# Crystals that contain germanium: finding a crystal by its band gap

Here the target is a band gap of 0.70 eV, within 0.10 eV. There are 12 crystals that contain germanium to choose from. We work through them one at a time with MS2 in VASP. From earlier calculations we have the volume per atom of all candidates. The table lists them.

```
candidate              volume per atom (Å³)
CoSiGe (half-Heusler)                 13.39
Mg2Ge (antifluorite)                  21.50
Si3Ge5 (Pm)                           21.77
Mg2GeO4 (spinel)                      10.11
TiGeO3 (Amm2)                         12.02
V3Ge (Pm-3n)                          13.18
Si7GeSn2 (Imm2)                       22.89
Si3Ge (Pmc2_1)                        20.45
HfGeO4 (I4_1/amd)                     11.45
CoNiSiGe (P4mm)                       11.58
Ge4Te3S (Pm-3m)                       24.27
Ge5Sn2Pb (P3m1)                       27.66
```

We use a rule from earlier results for crystals that contain germanium. A larger volume per atom usually comes with a smaller band gap. This guides the choice.

The first candidate is HfGeO4. Its band gap comes out at 4.74 eV.

The result is above the target. We move to Ge5Sn2Pb, with a larger volume per atom of 27.66 Å³. Its result is 0.00 eV.

A straight line through the last two results puts the target at a volume per atom of about 25.27 Å³. Of the candidates left, Ge4Te3S comes nearest, at 24.27 Å³, and it gave 0.00 eV.

This is below the target. Next comes Mg2Ge, whose volume per atom is smaller: 21.50 Å³. It gives 0.25 eV.

The value falls short. We choose Si3Ge next, since its volume per atom, 20.45 Å³, is smaller. It gives 0.66 eV.

So this crystal is the one sought. We stop here.